To find the pressure at which the density of K (bcc) comes to 1.68 g/cm³ within 0.04 g/cm³, we ran PBE calculations in the unnamed plane-wave code. Only the settings 0, 0.3, 0.7, 3, 5 and 7.5 GPa were available for the runs.

A first run was made at 0 GPa and gave 0.88 g/cm³.

Because pressure raises the density and the last result was too low, the next setting followed directly: 3 GPa. Its run gave 1.31 g/cm³.

The last two runs, joined by a straight line, pointed to about 5.58 GPa. The next run was at 5 GPa, the nearest available setting, and gave 1.49 g/cm³.

A straight line through the last two runs reached the target at about 7.11 GPa. The nearest available setting was 7.5 GPa, which gave 1.67 g/cm³.

It lay within the tolerance, and the search stopped there.

Below, the runs described so far are listed in the order they were carried out.

\begin{tabular}{lr}
\hline
pressure (GPa) & density (g/cm³) \\
\hline
0 & 0.88 \\
3 & 1.31 \\
5 & 1.49 \\
7.5 & 1.67 \\
\hline
\end{tabular}